Matching a target transverse strain in NiWPb2O6 (Fm-3m) by varying the strain along [001] under uniaxial stress

The strain along [001] under uniaxial stress is sought at which the transverse strain of NiWPb2O6 (Fm-3m) reaches -0.333 %, within 0.060 %. This is answered by calculations with MACE-MPA-0 in MACE. Only the settings -2, -1, +1 and +2 % are available for runs.

A first run at -1 % gives 0.325 %. +2 % is chosen next. The reason is that the current value is too high and a crystal that is stretched in one direction usually shrinks across it. The run at +2 % gives -0.596 %. The last two runs are joined by a straight line. It meets the target at about +1.1 %. At +1 %, the nearest setting, -0.306 % is found. This is within the tolerance, and the search ends.